### The band gap of crystals of four elements and the search for a match

We look among 9 crystals of four elements for a band gap of 2.4 eV, within 0.1 eV. The band gap is computed for a single candidate at a time, using PW91 in GPAW 26.7.0. The crystal structures were relaxed beforehand with a different method, PBEsol. The mean atomic mass of every candidate is already known. The table lists it.

```
candidate,structure,mean atomic mass (u)
GaInCdO4,R3m,52
TaCo4Ir2W,Amm2,123
Sr3Ca3Au2Hg2,Amm2,118
Au2SnBi2Sb,Pmm2,175
Li2TiMoO6,R3,25
Zr2SiGeS2,P-4m2,58
TaNb2VO10,P-4,41
MgZnGe2O6,R3,33
Sc2GeTe2S2,I-4m2,69
```

Earlier results for crystals of four elements show a pattern. Those with a higher mean atomic mass mostly have a smaller band gap. This guides the choice of the next candidate.

1. We start with TaCo4Ir2W. The result is 0.0 eV.
2. To bring the value up, we need a lower mean atomic mass. Li2TiMoO6 has 25 u and gives 2.4 eV.

The result is within the tolerance of the target value. This crystal is the answer.